A search over the share of S replaced by Se for a wanted density of PtS (rock salt)

The question here is which share of S replaced by Se gives PtS (rock salt) a density of 12.097 g/cm³, to within 0.030 g/cm³. Calculations with r2SCAN, run in VASP 6.6.1, are used to answer it. The possible settings for a run are limited to 0, 25, 50, 75 and 100 %, so the answer has to be found among these values.

At 100 %, the starting point, the calculation gives 12.582 g/cm³. The value obtained at the extreme setting used first is too high. This leaves only the settings on one side to be examined, beginning with 75 %, for which the calculation gives 12.407 g/cm³. A straight line through the last two runs reaches the target at about 31 %. The nearest available setting is 25 %, which gives 12.084 g/cm³. This value satisfies the tolerance, so the protocol stops at this point.